We searched for the strain along [010] under uniaxial stress that gave Ge2SiN4 (Pm) a band gap of 3.041 eV, within 0.010 eV. The calculations used LDA in ABINIT. The available settings were -2, -1, 0, +1 and +2 %. No others could be used.

The first run was at -2 %. It gave 3.181 eV. The first run sat at the edge of the available settings, and its value came out too high. That left one side to search. -1 % came next and gave 3.180 eV. The direction was right and the step too short. So we tried 0 %, further on. The value was 3.136 eV.

A linear estimate put the target at about +2.2 %. The next run used +2 %, the nearest setting. Result: 2.936 eV. From the last two runs, a straight line gave about +1.0 %. We took +1 %, the closest available. It gave 3.042 eV. The target was 3.041 eV, and this result fell within the tolerance. The search ended.